For MgSiN2 (I-42d), the pressure is varied until the volume per atom reaches 10.61 Å³, within 0.02 Å³. Each value comes from LAK in VASP. The calculations can be run at 0, 2.5, 5 and 7.5 GPa and at no other settings.

Starting at 2.5 GPa, the result is 10.46 Å³. The current result is too low, and pressure lowers the volume per atom. The search therefore moves to 0 GPa and obtains 10.60 Å³. That is close enough to the target of 10.61 Å³, and no further runs are needed.